The pressure at which Si3Ge2Sn3 (R3m) reaches a target lattice parameter a

I looked for the pressure at which the lattice parameter a of Si3Ge2Sn3 (R3m) reaches 4.1658 Å, within 0.0020 Å, by calculating it with MACE-MPA-0 in MACE. Only 0, 0.5, 1, 1.5 and 2 GPa can be used as settings.

The first run, at 0 GPa, gives 4.1948 Å. The value so far is too high. Since pressure usually shortens the lattice parameters, I moved to 1 GPa, which gave 4.1745 Å. Drawing a straight line through the two most recent results puts the target at roughly 1.43 GPa. The nearest setting I can use is 1.5 GPa. It gives 4.1652 Å. The value is within the tolerance, so the search was complete after three runs.